Runs with PBEsol in VASP are used to determine the strain along [010] under uniaxial stress at which Li2HgGeO4 (C222_1) has a density of 5.763 g/cm³, within 0.005 g/cm³. Results can only be obtained for -1.5, 0, +1.5 and +3 %.

At 0 %, the first calculation gives 5.780 g/cm³. At this stage the result is too high. It is known that stretching a crystal usually lowers its density, so the search moved to +1.5 %, which gave 5.753 g/cm³. The search ends without a match. Settings 0 % and +1.5 % are neighbours whose results bracket 5.763 g/cm³, yet both fall outside the tolerance. Of the two, +1.5 % comes closest at 5.753 g/cm³. Linear interpolation puts the target at roughly +0.9 %.